## Tuning the mean nearest-neighbour distance of PbO2 (rutile) by changing the pressure

Here we want to know what pressure brings the mean nearest-neighbour distance of PbO2 (rutile) to 2.2039 Å, within a tolerance of 0.0020 Å. Each step is a calculation with MACE-MPA-0 using MACE 0.3.16. In this tutorial, the only settings we can run are 0, 1.5, 3 and 6 GPa.

To begin, a run at 1.5 GPa yields 2.1971 Å. So far the value is too low. Since pressure usually brings the atoms closer together, the next setting should lie on the side this points to, so we try 0 GPa. It gives 2.2029 Å. This result is close enough to the target of 2.2039 Å, and the search stops here after two runs.